## The effective hole mass of crystals of four elements and the search for a target value

The question is which of 12 crystals of four elements has an effective hole mass within 0.1 mₑ of 0.8 mₑ. Calculations with PBEsol in Quantum ESPRESSO 7.5 are made for one candidate after another. The geometries used here come from an earlier relaxation with PBE.

Earlier calculations give the band gap of every candidate. These values are collected in the table below.

| candidate | structure | band gap (eV) |
|---|---|---|
| HfSi2SnO8 | I-4m2 | 2.55 |
| YTl2AuCl6 | Fm-3m | 1.97 |
| Al3In3WO12 | R3 | 2.56 |
| Mg3Cd3Se5S | P3m1 | 0.99 |
| SrLa4PbO8 | Amm2 | 2.93 |
| BaZrAl2O6 | Imm2 | 3.26 |
| ScAl2InN4 | P1 | 2.16 |
| Al6Sb3AsP2 | Cm | 0.31 |
| MgZn2SeS2 | P3m1 | 1.57 |
| MgZnCdTe3 | P3m1 | 0.81 |
| MgZnSeS | P3m1 | 1.53 |
| Zn5PbSe3S3 | P3m1 | 0.70 |

Earlier results for crystals of four elements point to a relation between band gap and effective hole mass. A larger band gap mostly comes with a larger effective hole mass. The search is guided by this relation. Beginning with BaZrAl2O6, the calculated effective hole mass is 1.2 mₑ. Since the result lies above the target, a crystal with a smaller band gap is taken next: SrLa4PbO8, at 2.93 eV, which gives 2.8 mₑ. The result for SrLa4PbO8 runs against the expected trend. Thus the band gap is not the only factor. Since the result is too high, YTl2AuCl6 is chosen next for its smaller band gap of 1.97 eV. It yields 0.8 mₑ. The result meets the target of 0.8 mₑ within the tolerance. This crystal is the one sought, and the search ends after three runs.